To find which of 16 crystals that contain phosphorus came to a minimum direct gap of 5.5 eV, within 0.2 eV, candidates were calculated singly in VASP with r2SCAN. Below, each candidate is listed with its volume per atom, taken from earlier calculations.

| candidate | volume per atom (Å³) |
|---|---|
| Ga4AsP3 (P-43m) | 20.83 |
| Al3As2P (Imm2) | 22.03 |
| ScPO4 (I4_1/amd) | 10.51 |
| GaIn2SbP2 (Imm2) | 26.58 |
| Al4SbAsP2 (R3m) | 23.15 |
| Al3InP3N (Pmm2) | 18.40 |
| YPO4 (I4_1/amd) | 11.93 |
| Ba3AlPO7 (P6_3mc) | 17.64 |
| AlPO4 (C222_1) | 14.73 |
| B6P5N (Cm) | 10.59 |
| RuP4 (P2_1/c) | 15.45 |
| In5AsP4 (Cm) | 26.27 |
| Na3PSe4 (I-43m) | 24.29 |
| KCdP (P4/nmm) | 25.82 |
| Mg3Zn3P4 (P-43m) | 19.39 |
| GaIn3AsP3 (Amm2) | 24.96 |

Earlier results for crystals that contain phosphorus showed that those with a larger volume per atom mostly had a smaller minimum direct gap, and this guided the choice of candidates.

The search began with Ga4AsP3, which gave 1.6 eV. Too low. The search moved to a smaller volume per atom and chose ScPO4, at 10.51 Å³, which gave 5.4 eV. The search ended here, since this was the crystal that had been sought.